**Search over the strain along [100] under uniaxial stress for a target volume per atom of V3Bi3N8 (Pm)**

Calculations with PBE in VASP were used to establish the strain along [100] under uniaxial stress at which V3Bi3N8 (Pm) attained a volume per atom of 17.75 Å³, with a tolerance of 0.03 Å³. The grid of settings comprised -2.4, -1.2, 0, +1.2 and +2.4 % only.

Starting at 0 %, we obtained 17.48 Å³.

Because stretching a crystal usually gives it more volume, and the result up to that point was too low, +1.2 % was chosen next. It gave 17.62 Å³.

A linear estimate from the last two runs placed the target near +2.3 %, so the next run was made at +2.4 %, the closest available setting. It gave 17.74 Å³.

This lay close enough to the target of 17.75 Å³, and the search stopped after three runs.